Calculations with PET-OMat-S in UPET were made to find at which pressure the mean nearest-neighbour distance of WMoN2 (P-6m2) would come to 2.145 Å, with a tolerance of 0.001 Å. Only the settings 0, 5, 10 and 20 GPa were open to calculation.

Starting at 0 GPa, the calculation gave 2.174 Å. The current result was too high. As pressure usually brings the atoms closer together, the setting was moved to 10 GPa, where the value came out at 2.159 Å. A straight line through the last two runs reached the target at about 19.3 GPa. The nearest available setting was 20 GPa, which gave 2.145 Å. The result was therefore close enough to the target of 2.145 Å, and no further runs were made.